**Screening crystals that contain hydrogen for a target density**

The aim is to find, among 8 crystals that contain hydrogen, a crystal whose density is 5.08 g/cm³, to within 0.10 g/cm³. Candidates are calculated one after the other using PBE in VASP.

Each candidate's mean atomic mass is already available, as listed here.

| candidate | mean atomic mass (u) |
|---|---|
| Sn2H3Br (P4mm) | 53.4 |
| In2SiH2 (P-1) | 51.9 |
| TiH5 (Pmmm) | 8.8 |
| MoH3 (ReO3 type) | 24.7 |
| CaH (Cmcm) | 20.5 |
| Li3H8 (P-6m2) | 2.6 |
| Na3GeBH2 (P4/mmm) | 22.1 |
| Zr3H (P6/mmm) | 68.7 |

The choice here is guided by earlier results for crystals that contain hydrogen, where a higher mean atomic mass has mostly come with a higher density. The search starts with MoH3, which gives 3.74 g/cm³. The value falls short, so the search turns to In2SiH2, whose mean atomic mass is higher at 51.9 u. Its result is 5.02 g/cm³. This crystal is within the tolerance, and the search is complete.